### Biaxial strain in the (10-10) plane as a control on the maximum zone-centre phonon frequency without LO shift of GaAs (wurtzite)

This section traces a search for the biaxial strain in the (10-10) plane at which the maximum zone-centre phonon frequency without LO shift of GaAs (wurtzite) equals 271 cm⁻¹, within 1 cm⁻¹, based on PBEsol+D3 calculations performed in SIESTA. No settings other than -2, -1, 0, +1 and +2 % were considered in the runs.

Starting at −2 %, the result is 284 cm⁻¹. Starting from an end setting, the search obtained a value above the target, so only settings on the opposite side remain under consideration. Of these, −1 % is taken next and gives 276 cm⁻¹. A straight line through the last two runs reaches the target at about −0.4 %. The nearest available setting is 0 %, which gives 271 cm⁻¹. That result is close enough to the target, so no further runs are needed. In total the search took three runs.